For Cd3Pb3B2C2 (P-6m2), we search for the pressure that gives a change in volume per atom of -14.36 %, within 0.50 %, using PET-OMAD-S as implemented in UPET. We compute this quantity only at 4, 8, 12 and 16 GPa.

A first calculation at 8 GPa gives -8.55 %.

This is too high, and a single run does not show which way to go, so we add a second run at 12 GPa, which gives -11.62 %.

A linear estimate from the last two runs puts the target near 15.6 GPa, so we run at 16 GPa, the closest available setting, and obtain -14.23 %.

The result meets the tolerance, and no further runs are needed.